Which of 8 crystals of space group P2_1/c has a minimum direct gap of 2.836 eV, within 0.070 eV? We calculate the minimum direct gap one candidate at a time with r2SCAN+D3(BJ) in the unnamed code.

The table below lists the volume per atom for each candidate, taken from earlier calculations.

```
candidate,volume per atom (Å³)
H8C9S,9.77
H3C4S,11.43
H2C3S2,13.55
H2C4SN,11.49
H2C5S2BrN2,14.99
H8C9O,8.75
H8SeC9,10.27
H4C5,9.16
```

Among crystals of space group P2_1/c, a larger volume per atom has mostly gone with a smaller minimum direct gap in earlier results. We use that to guide the choice.

Our first calculation is for H2C5S2BrN2 and gives 1.415 eV. That is too low, so a crystal with a smaller volume per atom is next: H8SeC9, whose volume per atom is 10.27 Å³. It gives 2.723 eV. A linear estimate based on the last two results gives a volume per atom of roughly 9.86 Å³. Among those left, H8C9S is closest at 9.77 Å³. Its result is 2.890 eV. That fits the target of 2.836 eV, so this crystal is the answer.